We have 11 crystals of space group Imm2. We want one with a minimum direct gap of 1.05 eV, give or take 0.05 eV. Each candidate is calculated separately with PBE in CP2K 2026.2. The geometries were fixed in advance. They had been relaxed with PBEsol. Before any run, we have the mean atomic mass of each candidate. It is listed below.

<table>
<tr><th>candidate</th><th>mean atomic mass (u)</th></tr>
<tr><td>BaZrAl2O6</td><td>38</td></tr>
<tr><td>Cd3Te2Se</td><td>112</td></tr>
<tr><td>Al5As2P3</td><td>38</td></tr>
<tr><td>B3P2N</td><td>18</td></tr>
<tr><td>Al2In3As5</td><td>77</td></tr>
<tr><td>Ga5As2P3</td><td>59</td></tr>
<tr><td>Al2Ga3Sb4As</td><td>83</td></tr>
<tr><td>YScAlN3</td><td>34</td></tr>
<tr><td>Zn2CdO3</td><td>49</td></tr>
<tr><td>In5As2P3</td><td>82</td></tr>
<tr><td>Al2In5As6P</td><td>79</td></tr>
</table>

Here is a rule of thumb for crystals of space group Imm2. When the mean atomic mass is higher, the minimum direct gap is mostly smaller. Earlier results support this, and we use it to choose.

1. Take Zn2CdO3 first. It gives 0.18 eV.
2. Too low. We move to B3P2N, whose mean atomic mass is lower at 18 u. That gives 1.07 eV.

That is close enough to the target. This crystal is the one, and it took two runs to find.